At which biaxial strain in the (001) plane does the strain normal to the plane of Ti3Se2O4 (C2) come to -1.7 %, within 0.3 %? Calculations with PBE, run in Quantum ESPRESSO 7.5, are used to answer this. Runs can be performed at the following settings only: -3, -1.5, +1.5 and +3 %.

At -3 %, the first result is 2.9 %. The value so far is too high. Since a crystal that is stretched in a plane usually gets thinner across it, -1.5 % was run next. It gave 1.5 %. A linear estimate from the last two runs puts the target near +1.9 %. The closest setting available is +1.5 %, which gives -1.6 %. The target of -1.7 % is met within the tolerance. The search is complete after three runs.

The runs are collected in the following table, in the order in which they were carried out.

| strain (%) | normal strain (%) |
|---|---|
| -3 | 2.9 |
| -1.5 | 1.5 |
| 1.5 | -1.6 |